**The pressure at which Na2S (antifluorite) reaches a chosen band gap**

We look for the pressure that brings the band gap of Na2S (antifluorite) to 2.946 eV, allowing a deviation of 0.030 eV. The runs are PBEsol calculations carried out in Quantum ESPRESSO 7.5. Here the available settings are 0, 1.5, 3 and 6 GPa, and results exist for no others.

We begin at 0 GPa and obtain 2.414 eV. We started at one end of the available settings, and the value there is too low. Only the settings on the opposite side can help, so the next run uses 1.5 GPa and yields 2.565 eV. A linear estimate based on the last two runs gives about 5.3 GPa. The nearest possible setting, 6 GPa, yields 2.927 eV. Since this lies within the tolerance of the target value, we stop here, having made three runs in total.